Question: what biaxial strain in the (0001) plane gives Co2Ni2Cu (R-3m) a density of states near the Fermi level of 1.182 states/eV per atom, within 0.007 states/eV per atom? The runs below use PBEsol as implemented in VASP. Runs are available at -3, -1.5, 0, +1.5 and +3 % and at no other settings.

Run one, at −3 %: 1.038 states/eV per atom. My first run used the setting at one end of the range, and its result came out too low. That leaves only settings on one side, so I ran −1.5 % next, which gives 1.067 states/eV per atom. From a straight line through the last two points, the target lies at roughly +4.4 %. I use +3 % and get 1.186 states/eV per atom. It matches the target of 1.182 states/eV per atom within the tolerance. Search complete.